Here is a search problem. Which of these 11 crystals that contain sulfur has a band gap of 0.5 eV to within 0.1 eV? We answer it with GPAW 26.7.0 at the LDA level, one candidate after another. Before these calculations, the crystal structures had been relaxed with r2SCAN. We already know the mean atomic mass of every candidate, as listed below.

| candidate | mean atomic mass (u) |
|---|---|
| Mg2Cd2TeSeS2 (Amm2) | 68 |
| Cd4SeS3 (P3m1) | 78 |
| Zn8Se3S5 (P3m1) | 58 |
| ZnHgS2 (R3m) | 83 |
| HgPbSeS (P4/mmm) | 130 |
| In2CuAsS2 (I-4m2) | 72 |
| K2In2TeSO2 (Pmm2) | 62 |
| Na6ZnSe2S2 (Cmc2_1) | 39 |
| Hg6Te5S (P-4m2) | 156 |
| CaAu2SiS4 (I222) | 74 |
| Zn3HgS4 (P-43m) | 66 |

This trend holds for crystals that contain sulfur in earlier results: a higher mean atomic mass mostly comes with a smaller band gap. It helps us decide which candidate to try.

As a first try we take CaAu2SiS4. The calculated band gap is 1.1 eV. Too high a result points to a higher mean atomic mass, and HgPbSeS, at 130 u, is calculated next, yielding 0.0 eV. Being below the target, the result points to a lower mean atomic mass. For ZnHgS2 (mean atomic mass 83 u), the calculation gave 0.2 eV. Since the result is too low, Cd4SeS3 comes next. Its mean atomic mass of 78 u is lower. The calculation gives 0.5 eV. So this crystal is the one we were looking for.